Which of 11 crystals that contain germanium has a maximum zone-centre phonon frequency without LO shift of 149.05 cm⁻¹, to within 30.00 cm⁻¹? We calculate the maximum zone-centre phonon frequency without LO shift with MACE-MPA-0 in MACE, one candidate at a time. Earlier calculations give the following values of mean nearest-neighbour distance for the candidates.

| candidate | structure | mean nearest-neighbour distance (Å) |
|---|---|---|
| TiTaGe2O6 | P4/mmm | 2.0640 |
| W2Si3Ge | Imma | 2.6127 |
| HfTiSi3Ge | C2 | 2.6220 |
| WGeC2 | P-4m2 | 1.9874 |
| BaSrGe2O6 | P4/mmm | 2.1041 |
| HfSiGe2O6 | P4/mmm | 2.0097 |
| SiGe2PbO8 | C2 | 1.7363 |
| V4GeSnC4 | Imm2 | 2.0196 |
| Ti2Ge3SnO9 | P4/mmm | 2.0989 |
| Ge3Sn | Cmmm | 2.7130 |
| CoWGe | P3_112 | 2.5447 |

Among crystals that contain germanium, a larger mean nearest-neighbour distance has mostly gone together with a lower maximum zone-centre phonon frequency without LO shift in earlier results, and we use this to choose. Our first choice is CoWGe. Its maximum zone-centre phonon frequency without LO shift is 220.88 cm⁻¹. That is too high, so next we take a crystal with a larger mean nearest-neighbour distance: HfTiSi3Ge, whose mean nearest-neighbour distance is 2.6220 Å. It gives 320.39 cm⁻¹. Contrary to the rule of thumb, HfTiSi3Ge takes us further from the target. The mean nearest-neighbour distance is clearly not the only factor, and the search goes on. To bring the value down, we pick Ge3Sn, whose mean nearest-neighbour distance of 2.7130 Å is larger. This yields 157.83 cm⁻¹. This is the crystal we were looking for, and the search ends here.